# Biaxial strain in the (001) plane as a control parameter for the maximum zone-centre phonon frequency without LO shift of HfGeO4 (I4_1/a)

It is to be determined at which biaxial strain in the (001) plane the maximum zone-centre phonon frequency without LO shift of HfGeO4 (I4_1/a) reaches 733.3 cm⁻¹, within 3.0 cm⁻¹. This is answered by calculations with PBEsol in the unnamed code. Only the settings -1.2, 0, +1.2 and +2.4 % are available for runs.

The initial setting is 0 %, for which the calculation gives 770.5 cm⁻¹.

This value is above the target. Since the direction of the required change cannot be inferred from a single run, a second run is made at −1.2 %, which gives 790.4 cm⁻¹.

From a linear estimate based on the last two results, the target is expected near +2.2 %. The closest setting that can be used is +2.4 %, where 731.5 cm⁻¹ is obtained.

The target is thereby met within the tolerance, so no further runs are made.